Our task concerns Nb3MoO8 (Cmmm). We look for the biaxial strain in the (100) plane at which its mean nearest-neighbour distance is 1.988 Å, within 0.002 Å. The calculations use r2SCAN and run in VASP. Only the following settings can be chosen for a run: -3, -2, -1 and 0 %.

At 0 %, the first calculation yields 2.010 Å.

The current value is too high. Here the physics helps, since stretching a crystal usually moves its atoms apart. The next setting is therefore -2 %. It gives 1.987 Å.

This value lies within the tolerance. The search ends after two runs.

One last step is an interpolation between the runs. By that estimate, exactly 1.988 Å lies at about -1.91 %.